# Screening point defects in crystals that contain sulfur for a chosen change in volume per atom

The question is which of 14 point defects in crystals that contain sulfur has a change in volume per atom of 1.8 %. A tolerance of 0.1 % is allowed. Each candidate is calculated one at a time with PET-OMat-S+D3(BJ) in UPET 0.3.1.

The table gives the distance to the site's neighbours for each candidate. These values come from earlier calculations.

| candidate | crystal structure | defect | mean distance to neighbours (Å) |
|---|---|---|---|
| W3MoSe2S6 | Pm | P-doped, cell of 24 atoms | 2.45 |
| Sn4SeS7 | P3m1 | P-doped, cell of 36 atoms | 2.60 |
| CaLu2S4 | spinel | Zn-doped, cell of 28 atoms | 2.42 |
| Mo2Se3S | P-6m2 | 5.56% I | 2.74 |
| La4Te3S3 | R3m | I-doped, cell of 30 atoms | 3.22 |
| WSnSeS3 | P3m1 | Bi-doped, −1% biaxial strain in the (0001) plane, cell of 24 atoms | 2.88 |
| Cd3HgSeS3 | P3m1 | 8.33% In | 2.58 |
| CdS | wurtzite | Cl-doped, cell of 36 atoms | 2.77 |
| CdHgTeS | Cm | 25% Ga, +1.5% biaxial strain in the (11-20) plane | 2.52 |
| In2SeS | P-6m2 | As-doped, cell of 32 atoms | 2.60 |
| GaCuTeS | I2_12_12_1 | Cl-doped, cell of 32 atoms | 2.75 |
| Ga2S3 | P6_1 | Se-doped, cell of 30 atoms | 2.44 |
| BaS | I4/mmm | 12.5% Sb, +1% biaxial strain in the (001) plane | 3.33 |
| ZnHgSeS | P3m1 | Al-doped, cell of 36 atoms | 2.39 |

For point defects in crystals that contain sulfur, distances to the site's neighbours and changes in volume per atom mostly rise together in earlier results. So a larger distance to the site's neighbours points to a larger change in volume per atom. The choice follows this rule.

We start with P-doped W3MoSe2S6. The result is -0.8 %. The result lies below the target. So we move to a larger distance to the site's neighbours. Bi-doped WSnSeS3, with 2.88 Å, gives 0.8 %. Draw a straight line through the last two points. It meets the target near a distance to the site's neighbours of 3.15 Å. I-doped La4Te3S3 is closest, at 3.22 Å, and yields -0.3 %. This result of I-doped La4Te3S3 runs against the guide. So the distance to the site's neighbours is not the only thing that counts. We go on with the search. Since the value is too low, BaS with 12.5% Sb is chosen next for its larger distance to the site's neighbours of 3.33 Å. It yields 1.8 %. BaS with 12.5% Sb gives 1.8 %, which meets the target. The answer is BaS with 12.5% Sb, after four runs.